Locating the strain along [100] under uniaxial stress that yields a desired density for TiTaC2 (P4/mmm)

For TiTaC2 (P4/mmm), we vary the strain along [100] under uniaxial stress until the density matches 9.73 g/cm³ to within 0.01 g/cm³, calculated with MACE-MPA-0 in MACE 0.3.16. Runs can be carried out only at -1, 0, +1 and +2 %, with no intermediate settings.

We start at 0 % and obtain 9.83 g/cm³.
The value obtained so far is too high. It is known that stretching a crystal usually lowers its density, so the search moves to +1 % and obtains 9.78 g/cm³.
A linear estimate from the last two points places the target near +2.0 %. We run the closest setting, +2 %, and obtain 9.73 g/cm³.
No further adjustment is required, as this result meets the tolerance.